# Screening of crystals that contain boron by Debye temperature

The aim was to find which of 9 crystals that contain boron had a Debye temperature of 949 K, within 30 K. The Debye temperature was calculated with PBEsol in VASP for one candidate at a time. The table below gives the known mean atomic mass of each candidate.

| candidate | mean atomic mass (u) |
|---|---|
| GaInBN3 (Imm2) | 39.6 |
| Zr2VB6 (R-3m) | 33.1 |
| CuBSe2 (I-42d) | 58.1 |
| Ti2MoB6 (R-3m) | 28.5 |
| Pb3BPO3 (P6_3/mmc) | 88.9 |
| B3AsN2 (I-4m2) | 22.6 |
| In3BSb4 (P-43m) | 105.3 |
| OsB2 (P6_3/mmc) | 70.6 |
| MoB (I4_1/amd) | 53.4 |

Earlier work on crystals that contain boron had shown a general tendency for a higher mean atomic mass to accompany a lower Debye temperature, and the search followed this tendency.

The first candidate was OsB2, whose Debye temperature came out as 613 K. As the value fell short of the target, the next candidate was GaInBN3, whose mean atomic mass was lower at 39.6 u. The result was 609 K. Contrary to the rule of thumb, the calculation for GaInBN3 led away from the target. The mean atomic mass was therefore not a complete guide. Being too low, the result led to the choice of Ti2MoB6, a crystal with a lower mean atomic mass of 28.5 u, which yielded 1072 K. A straight line through the last two results put the target at a mean atomic mass of about 31.4 u. Of the candidates left, Zr2VB6 came nearest, at 33.1 u, and it gave 963 K. This result identified the crystal that had been sought, after four runs.